## Which strain along [0001] under uniaxial stress gives ScGaN2 (R-3m) the mean nearest-neighbour distance we want?

I want the mean nearest-neighbour distance of ScGaN2 (R-3m) to come to 2.1947 Å, within 0.0006 Å, and I search for the strain along [0001] under uniaxial stress that achieves this with PBE calculations in VASP 6.6.1. I can only run the calculations at -1.5, -0.75, 0, +0.75 and +1.5 %, so the answer must be picked from these settings.

I begin with −0.75 %, which yields 2.1854 Å.

The current result is too low. I use the fact that stretching a crystal usually moves its atoms apart to choose the side, and run +0.75 %. The result is 2.1917 Å.

Drawing a straight line through the last two results, I expect the target near +1.46 %. I run the closest available setting, +1.5 %, and get 2.1951 Å.

This meets the target of 2.1947 Å within the tolerance, and the search stops.